## Locating the strain along [100] under uniaxial stress at which YbH2 (Pnma) attains a target maximum zone-centre phonon frequency without LO shift

This search seeks the strain along [100] under uniaxial stress for which YbH2 (Pnma) has a maximum zone-centre phonon frequency without LO shift of 1232.5 cm⁻¹, with a tolerance of 0.4 cm⁻¹. Each run is a PBEsol calculation performed in VASP. Calculations are available only at the following settings: -2, -1, 0, +1 and +2 %.

The initial setting is −1 %. This gives 1235.1 cm⁻¹. The value is too high. Since one run alone does not indicate the direction, a further calculation is performed at 0 %. It yields 1233.3 cm⁻¹. The last step moved in the right direction but not far enough. The next run is therefore made further on, at +1 %, and gives 1231.2 cm⁻¹. The settings 0 % and +1 % are neighbours, and the target of 1232.5 cm⁻¹ lies between their results, but neither result is within the tolerance. The closer of the two is 0 %, with 1233.3 cm⁻¹. A linear interpolation between them reaches the target at about +0.4 %.